# Dependence of the volume per atom of SnO2 (rutile) on biaxial strain in the (001) plane

Calculations with r2SCAN+D3(BJ) in VASP 6.6.1 are used to locate the biaxial strain in the (001) plane at which the volume per atom of SnO2 (rutile) equals 11.82 Å³ to within 0.03 Å³. Runs are available only at -4.5, -3, -1.5 and 0 %.

Run 1 at 0 %: 12.06 Å³. Because stretching a crystal usually gives it more volume, a value that is too high calls for a move toward -3 %. That run gives 11.62 Å³. A straight line through the last two runs reaches the target at about -1.6 %. The nearest available setting, -1.5 %, gives 11.84 Å³. The search is complete after three runs, since this value is within the tolerance.